The aim is the shear strain between [001] and [110] giving ZnTe (zinc blende) a minimum direct gap of 0.90 eV, within 0.01 eV, found by LDA (VWN) calculations in FLEUR MaX-R8.1. The calculations use structures relaxed earlier with r2SCAN. Results are available solely for 0, +1.5, +3 and +4.5 %.

A first calculation at 0 % yields 0.99 eV. With the first run at the end of the range already too high, the remaining candidates lie on one side. Of these, +3 % comes next and gives 0.90 eV. The result matches the target of 0.90 eV within the tolerance, so the search ends after two runs.